Target: an in-plane stress of 6.261 GPa for ZrB2 (P6/mmm), within 0.600 GPa. Setting to vary: biaxial strain in the (10-10) plane. Each value is calculated with MACE-MPA-0 in MACE 0.3.16. The available settings are -1, -0.5, +0.5 and +1 %. No other values can be run.

First run: -0.5 %. Result: -2.975 GPa. The value so far is too low. Since more stretching needs more tensile stress, the next setting is +1 %. It gives 5.906 GPa. The tolerance is met, and no further run is needed.